Among 16 sheets that contain iodine, the aim was a band gap of 1.387 eV to within 0.100 eV. Each candidate was calculated in turn with PBEsol in VASP.

The table below lists the mean nearest-neighbour distance of each candidate from earlier calculations.

| candidate | mean nearest-neighbour distance (Å) |
|---|---|
| BiI3 | 3.0723 |
| TaNbSe2S2I4 | 2.5330 |
| CoICl | 2.4951 |
| GeI2 | 2.9771 |
| RhAsI | 2.5299 |
| CaI2 | 3.1103 |
| LiIO4 | 1.8245 |
| NiICl | 2.4965 |
| SrIBr | 3.1172 |
| Zn6P3ICl2 | 2.3440 |
| CdGeI4 | 2.9772 |
| Bi2IBrCl4 | 2.7683 |
| SrPbPI | 2.9670 |
| Na2ReI6 | 2.8169 |
| Sn2Pb2I7Br | 3.1108 |
| GeSnI2F2 | 2.6645 |

The choice was guided by earlier results for sheets that contain iodine: a larger mean nearest-neighbour distance mostly went with a larger band gap. First, Zn6P3ICl2 was calculated and gave 0.394 eV. The value fell short of the target, so we moved to a larger mean nearest-neighbour distance and took GeSnI2F2 (2.6645 Å), which gave 1.378 eV. That matched the target of 1.387 eV, so the search stopped after two runs.